# Setting the strain along [100] under uniaxial stress to reach a wanted transverse strain for CuAuSn8 (C222)

In this exercise we ask at which strain along [100] under uniaxial stress the transverse strain of CuAuSn8 (C222) reaches -0.4 %, within 0.1 %. We answer it with MACE-MPA-0 calculations in MACE. For this exercise, a calculation can be done at -2, -1, +1 and +2 %, but not in between or beyond these values.

Our first try is at -2 %, and it comes out at 0.8 %.

The value so far is too high. Since a crystal that is stretched in one direction usually shrinks across it, the next setting should be +1 %. It gives -0.4 %. We are within the tolerance now, and the search stops.